Of 13 crystals that contain potassium, which reaches a minimum direct gap of 3.134 eV (tolerance 0.100 eV)? Each candidate is calculated in turn with PBEsol in SIESTA. The crystal structures were relaxed beforehand with r2SCAN.

Known in advance for all candidates: the mean atomic mass.

| candidate | structure | mean atomic mass (u) |
|---|---|---|
| K3Ag3As2 | R-3m | 73.84 |
| KTaO3 | Pnma | 53.61 |
| K3TaO8 | I-42m | 35.52 |
| KLiNb2O6 | C2 | 32.78 |
| K2InBO4 | F-43m | 33.48 |
| K3SiBr7 | P4/mbm | 64.06 |
| K3TaNb2O9 | Amm2 | 41.87 |
| K2SnBr6 | Fm-3m | 75.15 |
| K2CO3 | P2_1/c | 23.03 |
| K2TaNbO6 | Pmm2 | 44.80 |
| KAlGeO4 | P31c | 28.96 |
| K3SiF7 | P4/mbm | 25.31 |
| K2Zn6O7 | P4_2/mnm | 38.83 |

Earlier results for crystals that contain potassium show that a higher mean atomic mass mostly goes with a smaller minimum direct gap. This guides the choice of the next candidate.

1. Starting with K3TaNb2O9, the minimum direct gap comes out as 2.279 eV.
2. Being below the target, this result points to a crystal with a lower mean atomic mass. KLiNb2O6, whose mean atomic mass is 32.78 u, gives 3.574 eV.
3. From a linear estimate the target lies at a mean atomic mass of about 35.87 u. K3TaO8, with 35.52 u, comes nearest of those left and gives 3.152 eV.

This crystal is the one sought. Search complete.